### Finding the biaxial strain in the (001) plane at which Na3SbSe4 (I-43m) attains a chosen minimum direct gap

This section concerns the biaxial strain in the (001) plane needed for the minimum direct gap of Na3SbSe4 (I-43m) to reach 0.85 eV, within a tolerance of 0.01 eV. I ran PBE calculations in VASP 6.6.1 at successive settings. Calculations can be carried out only at the following settings: -2.4, -1.2, 0, +1.2 and +2.4 %.

I started the search at +1.2 %, which gave 0.97 eV.

The result is too high, but one point cannot show the direction of change, so I added a run at +2.4 %. This gave 0.99 eV.

The change was in the wrong direction. Switching to 0 %, on the other side, gave 0.96 eV.

The value moved toward the target without reaching it. I therefore continued to -1.2 % and obtained 0.91 eV.

The last two runs, joined by a straight line, point to about -2.6 %. At -2.4 %, the closest available setting, I obtained 0.85 eV.

The result agrees with the target within the tolerance, and the search was complete after five runs.